Target: a minimum direct gap of 0.45 eV for ZrTiSnSe6 (single layer), within 0.01 eV, reached by adjusting the biaxial strain in its plane. Method: PBE, in GPAW. All calculations start from structures that were relaxed earlier with r2SCAN. The possible settings for a run are limited to -1.2, 0, +1.2 and +2.4 %, so the answer has to be found among these values.

A first calculation at 0 % returns 0.55 eV. This is too high. One run does not show which way to move, so a second run is made at +2.4 %. It gives 0.69 eV. A linear estimate from the last two points puts the target near -1.7 %, so the run is made at -1.2 %, the closest setting available, and gives 0.45 eV. That is within the tolerance, and no further run is needed.